I now ask what pressure brings the lattice parameter c of TaPtIrW (Pmm2) to 4.924 Å, allowing a tolerance of 0.002 Å. To find out, I carried out a series of SevenNet-0 calculations in SevenNet 0.13.0. Calculations are available only at the following settings: 0, 4, 8 and 12 GPa.

A first calculation at 0 GPa yields 4.966 Å.

The search has so far produced a value that is too high. As pressure usually shortens the lattice parameters, the setting to try next is 8 GPa. Its result is 4.938 Å.

A linear estimate from the last two results places the target near 12.0 GPa. I therefore ran at 12 GPa, the closest setting available, which gives 4.923 Å.

This meets the target of 4.924 Å within the tolerance, which concludes the search.